### Screening crystals of four elements for a target formation energy

Candidates: 12 crystals of four elements. Target formation energy −2.19 eV/atom ± 0.10 eV/atom. One calculation per candidate, PBEsol, VASP.

Earlier calculations give the following mean nearest-neighbour distance for the candidates.

```
candidate    structure  mean nearest-neighbour distance (Å)
GaCuSeS           Pmm2                                2.304
Hf2VWO8           C222                                1.977
AlGa3PN3            Pm                                1.976
VMnB2O6            R-3                                1.512
Mn2CdNiSb2         R3m                                2.568
NaMgCuTe2        P-4m2                                2.808
MnNi2Pt3Ru2       Cmmm                                2.613
Co2NiRuSi8      P4/mmm                                2.317
VCo2Ir2Ge        P-6m2                                2.427
Al2In4SbN5          Cm                                2.048
Ni3Pt3Si5Ge         Pm                                2.401
LuYAl2O6            R3                                1.996
```

Previous results for crystals of four elements: larger mean nearest-neighbour distance, mostly higher formation energy. Used to order the candidates.

Run 1, MnNi2Pt3Ru2: formation energy 0.02 eV/atom. Too high, so the search moves to a smaller mean nearest-neighbour distance. AlGa3PN3, with 1.976 Å, gives −0.52 eV/atom. Above target. The next candidate, VMnB2O6, has a smaller mean nearest-neighbour distance of 1.512 Å and returns −2.24 eV/atom. This crystal fits. No further candidates checked.